The aim is to find the pressure for which Ga3InSe3S (P3m1) has a volume per atom of 22.429 Å³, with a tolerance of 0.200 Å³. Each run is a calculation with r2SCAN+D3(BJ) in VASP 6.6.1. Calculations are available only at the following settings: 0, 1.5, 3, 4.5 and 6 GPa.

At 0 GPa, the first run gives 24.903 Å³. We know that pressure lowers the volume per atom. With the value too high, the next run uses 1.5 GPa and gives 23.786 Å³. Drawing a straight line through the last two results, we expect the target at about 3.3 GPa. The run at 3 GPa, the nearest setting we can use, gives 23.029 Å³. A straight line through the last two runs reaches the target at about 4.2 GPa. The nearest setting available is 4.5 GPa, which gives 22.411 Å³. This meets the target within the tolerance. In total the search took four runs.